Calculations with PBEsol, performed in Quantum ESPRESSO for one candidate at a time, are used to find which of 10 crystals of space group P-4m2 that contain sulfur has a Grüneisen parameter of 0.824 to within 0.020. The candidates and their Debye temperature, as known from earlier calculations, are given in the table below.

```
candidate  elastic Debye temperature (K)
MgHgS2                             210.9
ZnHgS2                             228.9
Zn2SeS                             308.3
Be2SeS                             548.5
ZnBeS2                             476.5
Be2TeS                             442.7
Cd2SeS                             197.8
Zn2SO                              361.9
MgZnS2                             339.4
Hf2SiGeS2                          429.6
```

The choice of candidates is guided by earlier results for crystals of space group P-4m2 that contain sulfur, in which a higher Debye temperature mostly accompanies a larger Grüneisen parameter.

The first calculation, for Be2TeS, gives 0.849.

Since the result is too high, the search moves to a lower Debye temperature. The candidate Hf2SiGeS2, whose Debye temperature is 429.6 K, gives 1.585.

With Hf2SiGeS2, the result moves in the opposite direction to that suggested by the rule of thumb. The Debye temperature is clearly not all that counts, and the search continues with the remaining candidates. As the result exceeds the target, the next candidate should have a lower Debye temperature. Cd2SeS, at 197.8 K, is chosen and yields 0.445.

According to a linear estimate based on the last two results, the target corresponds to a Debye temperature of about 274.9 K. Zn2SeS, at 308.3 K, is the closest candidate remaining and gives 0.821.

The search among the crystals is therefore complete, with this crystal meeting the target of 0.824.